The aim was to find the biaxial strain in the (001) plane for which the volume per atom of CsPbCl3 (cubic perovskite) equals 37.573 Å³ within 0.060 Å³. All runs used CHGNet 0.3.0 in the chgnet package. Calculations are available only at the following settings: -1, -0.5, 0, +0.5 and +1 %.

At −1 %, the calculation gives 37.346 Å³. It is known that stretching a crystal usually gives it more volume. As the value so far was too low, the search moved to 0 %, where the result was 37.878 Å³. The straight line through the last two points meets the target at roughly −0.57 %. We therefore ran −0.5 %, the nearest available setting, and obtained 37.588 Å³. With the target of 37.573 Å³ reproduced within the tolerance, the search is complete.